It is to be found which of 10 films with (11-20) faces reaches a surface energy of 1.70 J/m² to within 0.05 J/m². For this, PBEsol calculations in VASP 6.6.1 are run on one candidate at a time. Earlier calculations provide the mean nearest-neighbour distance of every candidate, as shown below.

| candidate | crystal structure | film | mean nearest-neighbour distance (Å) |
|---|---|---|---|
| SnPb4Te4Se(11-20) | R3m | 4.5 Å | 2.94 |
| Si3GeC2(11-20) | P3m1 | 4.9 Å | 1.90 |
| Al3GaO6(11-20) | R-3 | 7.3 Å | 1.81 |
| InSb2P3(11-20) | P-6m2 | 6.9 Å | 2.50 |
| AlBAs2(11-20) | R3m | 9.2 Å | 2.15 |
| NaTaN2(11-20) | R-3m | 6.2 Å | 2.08 |
| Al2Ni(11-20) | P-3m1 | 11.1 Å | 2.40 |
| Na2LiSbO4(11-20) | P-6m2 | 7.2 Å | 1.98 |
| Ga2AsP(11-20) | P3m1 | 7.8 Å | 2.35 |
| SiSn(11-20) | NiAs type | 3.8 Å | 2.72 |

In choosing candidates, use is made of earlier results for films with (11-20) faces, in which a lower surface energy was mostly found where the mean nearest-neighbour distance was larger.

A first calculation was made for Ga2AsP(11-20), giving 0.66 J/m². To bring the result up, a candidate with a smaller mean nearest-neighbour distance is needed. The next calculation is for Al3GaO6(11-20), with a mean nearest-neighbour distance of 1.81 Å, and gives 1.71 J/m². With this result, the crystal sought is identified, and the search is stopped.